# Screening crystals of four elements by mean nearest-neighbour distance

Among 10 crystals of four elements, we want one whose mean nearest-neighbour distance is 1.24 Å, within 0.03 Å. The mean nearest-neighbour distance comes from PBE+D3(BJ) calculations in VASP, one crystal at a time. Below is the mean atomic mass of each candidate. These values are already known.

```
candidate,mean atomic mass (u)
TaRe3Te2S6 (P-6m2),98.93
InAuTeS (R3m),117.86
Zr2Hf2Se3S5 (Cm),78.05
RbKBr2O8 (R3m),34.36
ZrHfVS6 (P3m1),57.00
YAgH4O4 (P2/m),26.48
KAlNCl (R3m),28.88
ZrW3Se2S6 (Imm2),82.75
TiPt2Te5Se (P3m1),128.33
Pt2Re2SeS7 (P3m1),88.83
```

Which candidate comes next? For crystals of four elements, earlier results help. A higher mean atomic mass there mostly means a larger mean nearest-neighbour distance.

1. Candidate 1 is TiPt2Te5Se. We get a mean nearest-neighbour distance of 2.68 Å.
2. The value is above the target. So the next crystal should have a lower mean atomic mass. YAgH4O4 has 26.48 u, and it gives 1.25 Å.

So this crystal is the one we wanted. We stop.